At which strain along [0001] under uniaxial stress does the mean nearest-neighbour distance of MgGeN2 (R-3m) reach 2.0832 Å, within 0.0005 Å? This is answered here by calculations with PBEsol in Quantum ESPRESSO 7.5. Calculations are available only at the following settings: -0.8, 0, +0.8 and +1.6 %.

A first calculation at 0 % yields 2.0795 Å. The value so far is too low. Since stretching a crystal usually moves its atoms apart, the next setting to try is +0.8 %, which gives 2.0829 Å. This is within the tolerance, so the search ends here.